# Controlling the minimum direct gap of GaP (wurtzite) with the strain along [0001] under uniaxial stress

We want to find the strain along [0001] under uniaxial stress at which the minimum direct gap of GaP (wurtzite) reaches 1.661 eV, within 0.010 eV. To answer this, we run r2SCAN calculations in GPAW 26.7.0. Only the following settings can be computed: -2.4, -1.6, -0.8 and 0 %.

Our starting point is 0 %. There the result is 1.739 eV. Too high at the first, end-of-range setting. That leaves settings on one side only. The next, -1.6 %, gives 1.581 eV. By a linear estimate through the last two runs, the target lies near -0.79 %. The run at -0.8 %, the nearest available setting, gives 1.662 eV. The result is within the tolerance of the target value, so no further runs are needed. In total the search took three runs.